Selecting from crystals that contain magnesium by elastic constant C11

This search goes through 10 crystals that contain magnesium, calculating the elastic constant C11 of each in turn with PBEsol in VASP, until one reaches 258.8 GPa within 9.0 GPa.

Earlier calculations give the formation energy of each candidate:

| candidate | formation energy (eV/atom) |
|---|---|
| MgCd3Te2S2 (R3m) | -0.59 |
| Mg2TiSnO6 (R3) | -2.61 |
| Mg3ZnO4 (Pm-3m) | -2.47 |
| MgCd2TeS2 (P3m1) | -0.72 |
| Mg3Zn2CdS6 (P3m1) | -1.06 |
| LiMgSb (half-Heusler) | -0.38 |
| Mg6WSO12 (R-3) | -2.37 |
| Mg3Cd3Se5S (P3m1) | -0.90 |
| MgSnSeC (R3m) | 0.40 |
| MgSc3B8 (P6/mmm) | -0.69 |

The choice is guided by earlier results for crystals that contain magnesium: where the formation energy is higher, the elastic constant C11 is mostly lower. For Mg3Zn2CdS6, the first candidate, the elastic constant C11 is 93.8 GPa. Too low. Turning to a lower formation energy, the next candidate is Mg6WSO12 (-2.37 eV/atom), which gives 257.8 GPa. That matches the target of 258.8 GPa, so this is the crystal the search was looking for. Total: two runs.